Calculations with VASP, using PBEsol, are employed to determine the pressure at which the minimum optical phonon frequency of GaInAsP (P3m1) equals 38.2 cm⁻¹ to within 0.4 cm⁻¹. Calculations are, however, available only at 0, 1, 2, 3 and 4 GPa, so the answer must be drawn from these settings alone.

A first calculation at 1 GPa produces 47.3 cm⁻¹. As the value is above the target and the direction is not yet known, a second point is taken at 2 GPa, giving 43.7 cm⁻¹. The change was in the right sense but too small, and 3 GPa, beyond the last setting, is tried next. This yields 39.3 cm⁻¹. Since the previous step fell short, the setting is advanced to 4 GPa, where the result is 38.3 cm⁻¹. The target of 38.2 cm⁻¹ is thereby met to within the tolerance, and the search stops here.